Search over share of Te replaced by Se for a set density of Te (P3_221)

Te (P3_221): which share of Te replaced by Se gives a density of 6.337 g/cm³, to within 0.060 g/cm³? Calculations with PBE+D3(BJ) in VASP 6.6.1 should answer this. Only 0, 33.3, 66.7, 83.3 and 100 % can be run, and nothing else is available.

First run at 66.7 %: 5.988 g/cm³. The value is too low, but a single run gives no direction. Tried 33.3 % next and got 6.375 g/cm³. That meets the target of 6.337 g/cm³ within tolerance. No further runs needed.